At which pressure does the density of WSnO5 (Cc) reach 7.50 g/cm³, within 0.02 g/cm³? We answer this with SevenNet-l3i5 calculations in SevenNet 0.13.0. The search is limited to the settings 0, 2, 4 and 6 GPa.

The search begins at 6 GPa, with a result of 7.62 g/cm³. The current result is too high, and pressure raises the density. The next run therefore uses 2 GPa and yields 7.36 g/cm³. A linear estimate from the last two runs puts the target near 4.2 GPa. We run at 4 GPa, the closest available setting, and obtain 7.49 g/cm³. The search ends at 4 GPa with 7.49 g/cm³, close enough to 7.50 g/cm³, after three runs.

The table below lists all runs described above in the order in which they were made.

| pressure (GPa) | density (g/cm³) |
|---|---|
| 6 | 7.62 |
| 2 | 7.36 |
| 4 | 7.49 |